Finding the strain along the line at right angles to a shortest lattice vector under uniaxial stress that gives MoS2 (single layer) a chosen electron affinity

Calculations with PBEsol, run in VASP 6.6.1, can tell us at which strain along the line at right angles to a shortest lattice vector under uniaxial stress the electron affinity of MoS2 (single layer) comes to 4.14 eV, within a tolerance of 0.01 eV. The calculations can only be carried out at a fixed set of settings, namely -1.6, -0.8, 0, +0.8 and +1.6 %.

The search opens at 0 %, with a result of 4.12 eV. Since the result lies below the target and one run says nothing about the trend, a second run follows at +1.6 %. The result is 4.23 eV.

With the target caught between 0 % and +1.6 %, a run at +0.8 % comes next. The result is 4.18 eV. The target of 4.14 eV falls in the gap between two neighbouring settings, 0 % and +0.8 %. Both results stay outside the tolerance, so no setting qualifies. The best available is 0 %, giving 4.12 eV, while a straight-line estimate between the two points to about +0.27 %.